At which share of In replaced by Al does the longitudinal speed of sound of GaIn3Sb2As2 (Pmm2) reach 3.989 km/s, within 0.060 km/s? We answer this with calculations using PET-MAD-S 1.6 in UPET 0.3.1. Runs can be done at 0, 33.3, 66.7 and 100 %, and at no other setting.

The first setting tried is 33.3 %, which gives 4.124 km/s. The result is too high, and one point does not give a direction. A second run at 0 % gives 3.848 km/s. No available setting meets the tolerance. The settings 0 % and 33.3 % are neighbours, and the target of 3.989 km/s falls between their results. Of these, 33.3 % comes closest, with 4.124 km/s. Linear interpolation between them places the target at about 17 %.